# Tuning the band gap of Ba2CaWS6 (I4/m) through the biaxial strain in the (001) plane

The band gap of Ba2CaWS6 (I4/m) should come to 0.403 eV, within 0.008 eV. The question is which biaxial strain in the (001) plane achieves this, and PBE calculations in CP2K settle it. Runs were possible at a fixed set of values, namely -3, -2, -1 and 0 %.

At -3 %, the first calculation yields 0.325 eV.

The first run sat at one end of the range of settings, and its result came out too low. That leaves settings on one side only. The next run, at -2 %, gives 0.381 eV.

The step helped, but it fell short. We go further, to -1 %. There the value is 0.422 eV.

No setting hits the target. The results for -2 % and -1 %, two neighbouring settings, bracket 0.403 eV. Both miss by more than the tolerance. The nearest is -1 %, which gives 0.422 eV. Drawing a straight line between the two results puts the target at roughly -1.5 %.